Using GPAW with r2SCAN, I went through 9 crystals of four elements one at a time to find one with a band gap of 0.9 eV, within 0.1 eV. Structures: relaxed earlier with LDA, then used as they were.

Here is the known mean atomic mass for every candidate:

| candidate | mean atomic mass (u) |
|---|---|
| ScZrInCo2 (Cmmm) | 73.77 |
| Ga3InAs3P (Pm) | 72.47 |
| NaAg2PS4 (I-42m) | 49.74 |
| Sc2GeTe2Se2 (Imm2) | 82.24 |
| Al2GaInSe6 (R3) | 71.23 |
| CsPbI2Br (P4/mmm) | 134.76 |
| BaCuSeF (P4/nmm) | 74.71 |
| CsKH2F4 (I422) | 31.25 |
| SnPbTeSe (P4/mmm) | 133.12 |

Guide for the choice: in earlier results for crystals of four elements, those with a higher mean atomic mass mostly have a smaller band gap. The first run is for ScZrInCo2: 0.0 eV. Too low. Going to a lower mean atomic mass, I picked Al2GaInSe6 (71.23 u), which gives 0.9 eV. That matches the target of 0.9 eV, and the search is done after two runs.